## Screening crystals of space group P-1 for a target effective electron mass

One candidate at a time, PBE calculations in Quantum ESPRESSO give the effective electron mass of 15 crystals of space group P-1, until one reaches 3.32 mₑ within 0.10 mₑ. The following table lists the band gap for each candidate, taken from earlier calculations.

| candidate | band gap (eV) |
|---|---|
| YScIn2N4 | 0.8 |
| NaLiSc4Au2O8 | 2.6 |
| NaLiAg8Cl10 | 1.4 |
| Bi3AsO7 | 2.1 |
| Sc8AlGaN10 | 0.4 |
| ScAl2Ga2N5 | 2.2 |
| Sc2Al3GaN6 | 1.4 |
| ScInN2 | 1.2 |
| Ag2CO3 | 1.1 |
| MgZnH4Se2O10 | 3.1 |
| LiZnP2HO7 | 4.6 |
| Li3GaMo2As2O14 | 2.9 |
| Y2Sc4AlInN8 | 0.7 |
| MgWH2O5 | 4.7 |
| Rb4SnO4 | 2.2 |

The choice of candidate follows a trend from earlier results for crystals of space group P-1: where the band gap is larger, the effective electron mass is mostly larger as well.

The search starts with NaLiSc4Au2O8, which gives 0.86 mₑ. The result lies below the target. Next is LiZnP2HO7, whose band gap of 4.6 eV is larger, and the calculation gives 0.53 mₑ. The result for LiZnP2HO7 moved away from the target, against the rule of thumb, so band gap is not all that counts. The search continues. Since the value is below the target, a crystal with a larger band gap is chosen next. This is MgWH2O5, at 4.7 eV, and it gives 3.31 mₑ. At 3.31 mₑ, MgWH2O5 meets the target of 3.32 mₑ. In total, three runs were needed.